The target is a band gap of 2.56 eV, within 0.10 eV, among 13 crystals that contain silicon. Each candidate's band gap is calculated in turn with r2SCAN in the unnamed code.

The mean atomic mass of each candidate is already known and is listed below.

| candidate | mean atomic mass (u) |
|---|---|
| Si4Ge5Sn (I-4m2) | 59.42 |
| Mg3CdSiSnO8 (R3m) | 32.87 |
| CaFe2Si4O12 (C2) | 24.01 |
| VCoSi (Pnma) | 45.99 |
| Hf2TaNbSi4 (Pmmm) | 92.90 |
| PtIrSiGe (Pm) | 122.00 |
| Si2Ge3Sn (Cmc2_1) | 65.46 |
| ZnGa2SiN4 (I-42m) | 36.12 |
| Sc2Si (P6_3/mmc) | 39.33 |
| Si11Sn (R3) | 35.64 |
| Si4Ge3Sn (P-43m) | 56.12 |
| Rh3Si2 (P-3m1) | 72.98 |
| ZrCu2Si2 (I4/mmm) | 54.90 |

For crystals that contain silicon, earlier results show a smaller band gap mostly in those with a higher mean atomic mass. The search follows this. I started with Sc2Si. Its band gap comes out as 0.00 eV. Since the value is too low, the next choice is Mg3CdSiSnO8, whose mean atomic mass is lower at 32.87 u. The result is 2.61 eV. This is the crystal in question. The search is finished after two runs.